**Cr4AlCuS8 (F-43m): finding the biaxial strain in the (111) plane for a given strain normal to the plane**

Which biaxial strain in the (111) plane gives Cr4AlCuS8 (F-43m) a strain normal to the plane of -0.35 %, within 0.07 %? Runs with MACE-MPA-0 in MACE 0.3.16 settle this. Restrict the search to -1, -0.5, +0.5 and +1 %, since these are the only settings at which runs can be carried out.

We start at +1 % and obtain -0.74 %. At present the value is too low. It is known that a crystal that is stretched in a plane usually gets thinner across it, so the search moves to -0.5 %. This gives 0.37 %.

A straight line through the last two runs reaches the target at about +0.47 %. The nearest available setting is +0.5 %, which gives -0.37 %. That is close enough to the target, so we stop here.